At which biaxial strain in the (001) plane does the density of Ba2ZrTiO6 (P4/mmm) reach 6.474 g/cm³, within 0.030 g/cm³? Calculations with PET-OMAD-S+D3(BJ) in UPET answer this question. Calculations can only be run at -3, -1.5, 0, +1.5 and +3 %.

At 0 %, the first run gives 6.335 g/cm³. It is known that stretching a crystal usually lowers its density. As the current value is too low, the next setting is -1.5 %, and it gives 6.473 g/cm³. This lies within the tolerance, and the search ends here.